A target electron affinity among films with (010) faces that contain oxygen

An electron affinity of 2.02 eV, within 0.20 eV, is the target for a search among 8 films with (010) faces that contain oxygen. Each candidate is calculated in turn with LDA in CP2K. The calculations were performed on structures relaxed in advance with r2SCAN.

Values of band gap from earlier calculations are available for all candidates. They are given below.

| candidate | crystal structure | film | band gap (eV) |
|---|---|---|---|
| ScOF(010) | P2_1/c | 7.7 Å | 2.89 |
| V2Mn2O7(010) | C2/m | 12.8 Å | 0.45 |
| MgZnO2(010) | Cm | 6.5 Å | 2.01 |
| In2O3(010) | Pbcn | 5.5 Å | 0.62 |
| V2O5(010) | Pmmn | 11.6 Å | 1.07 |
| LaCO(010) | C2/m | 7.9 Å | 2.83 |
| Ti2N2O(010) | Cc | 7.7 Å | 1.62 |
| MgCd3O4(010) | Amm2 | 12.9 Å | 0.56 |

Earlier results for films with (010) faces that contain oxygen show that those with a larger band gap mostly have a smaller electron affinity. For films with (010) faces that contain oxygen, this is used to guide the choice.

For Ti2N2O(010), the first candidate, an electron affinity of 5.01 eV is obtained.

A larger band gap is sought because the last value is too high. The candidate ScOF(010) (2.89 eV) is taken and gives 1.29 eV.

A linear estimate from the last two results places the target at a band gap near 2.64 eV. The closest remaining candidate is LaCO(010), at 2.83 eV, which yields 1.96 eV.

The target of 2.02 eV is met, so this is the crystal that was looked for.